For AlInAsP (R3m), we search for the biaxial strain in the (0001) plane that gives a band gap of 1.97 eV within 0.03 eV. The calculations use GLLB-SC in GPAW. The calculations start from crystal structures relaxed with r2SCAN. Calculations are possible at 0, +1, +2 and +3 % and at no intermediate or further settings.

The first run, at +3 %, gives 1.73 eV.

A first result below the target at the outermost setting leaves only one direction open. The search therefore turns to +2 % and finds 1.96 eV.

This is close enough to the target of 1.97 eV, which ends the search after two runs.